Goal: a mean nearest-neighbour distance of 2.7064 Å for AlSb (zinc blende), within 0.0020 Å, by varying the biaxial strain in the (001) plane. All runs use r2SCAN in VASP. Each run must use one of the following settings: 0, +1.5, +3 and +4.5 %.

The first run, at 0 %, gives 2.6775 Å.

The current value is too low. Since stretching a crystal usually moves its atoms apart, the next run uses +1.5 %, which gives 2.6917 Å.

From a straight line through the last two results, the target lies near +3.1 %. At +3 %, the closest available setting, the result is 2.7061 Å.

This meets the target 2.7064 Å within the tolerance. The search ends here, after three runs.